Screening crystals that contain selenium for a chosen minimum direct gap

Which of 14 crystals that contain selenium has a minimum direct gap of 1.0 eV, within 0.1 eV? The search answers this by calculating one candidate at a time with SCAN in GPAW. The candidates and their known mean atomic mass are listed below.

```
candidate     structure  mean atomic mass (u)
CdSe           wurtzite                    96
Y2Se2S            P-6m2                    74
Zn2TeSe            P3m1                    84
MgPb2SeS2        I4/mmm                    97
Zn3TeSe2          I-4m2                    80
Rb2Se      antifluorite                    83
Cd2TeSe             R3m                   108
Li2Se      antifluorite                    31
Cd3TeSe2          I-4m2                   104
ZnSe        zinc blende                    72
Mg3TeSe2          I-4m2                    60
BeSe          NiAs type                    44
Cd2TeSe            P3m1                   108
ZnSe             P6_222                    72
```

Among crystals that contain selenium, a higher mean atomic mass mostly goes with a smaller minimum direct gap. The search uses this to pick candidates.

ZnSe (zinc blende) is calculated first. It gives 1.8 eV.

This result is too high. A crystal with a higher mean atomic mass is therefore next. This is Zn2TeSe, with a mean atomic mass of 84 u. It gives 0.9 eV.

This value is close enough to the target. No further crystal is checked.